## Setting the maximum zone-centre vibration frequency of Ni3Ge (Cu3Au type) by varying the share of Ge replaced by Ga

Which share of Ge replaced by Ga gives Ni3Ge (Cu3Au type) a maximum zone-centre vibration frequency of 284 cm⁻¹, allowing 1 cm⁻¹? The answer comes from calculations with PET-OMat-S, run in UPET. Runs can only be done at 0, 33.3, 66.7 and 100 %. Nothing in between is available.

A first run at 0 % gives a value of 287 cm⁻¹. With the first run at an extreme setting giving too high a value, there was only one way to go, and 66.7 % was run next, giving 280 cm⁻¹. A straight line through the last two runs reaches the target at about 29 %. The nearest available setting is 33.3 %, which gives 284 cm⁻¹. With 284 cm⁻¹ at 33.3 %, the target is reached.

Below, the runs discussed above are listed in the sequence in which they were performed.

<table>
<tr><th>share replaced (%)</th><th>max. vibration at Γ (cm⁻¹)</th></tr>
<tr><td>0</td><td>287</td></tr>
<tr><td>66.7</td><td>280</td></tr>
<tr><td>33.3</td><td>284</td></tr>
</table>